We determine the share of Se replaced by Te at which the film height of Pt3Se4S2 (single layer) reaches 3.35 Å to within 0.01 Å, using PET-MAD-S 1.6 calculations in UPET 0.3.1. The search is restricted to the discrete settings 0, 25, 50, 75 and 100 %.

An initial run at 0 % yields 2.81 Å. Because the first run, performed at the limiting setting, fell short of the target, the search is confined to one side, and 25 % is evaluated next, yielding 3.06 Å. A linear estimate based on the last two runs places the target near 54 %. The closest setting available is 50 %, which yields 3.31 Å.

The last step moved in the right direction but not far enough, so the next run is at 75 %, further along. It gives 3.33 Å. From a linear estimate through the last two points, the target should lie at roughly 100 %. At 100 %, the closest available setting, we obtain 3.35 Å. As this matches 3.35 Å within the tolerance, the procedure is complete after five runs.